Our question concerns AlP (zinc blende): for which biaxial strain in the (111) plane is its band gap equal to 1.897 eV, within a tolerance of 0.010 eV? We answer it by calculation, using Quantum ESPRESSO 7.5 with r2SCAN. All structures had been relaxed beforehand, using PBEsol. It should be kept in mind that runs are possible at 0, +1, +2 and +3 % and at no other settings.

We begin at +3 % and obtain 1.691 eV. With the first run at an end of the range and its result too low, the remaining candidates lie on one side. +1 % is run next and gives 1.832 eV. A linear estimate from the last two runs places the target near +0.1 %. The closest setting we can use is 0 %, and there the result is 1.900 eV. The result meets the target of 1.897 eV within the tolerance, and no further runs are needed.

Each run mentioned in this section appears in the table below, in chronological order.

```
strain (%)  band gap (eV)
3                   1.691
1                   1.832
0                   1.900
```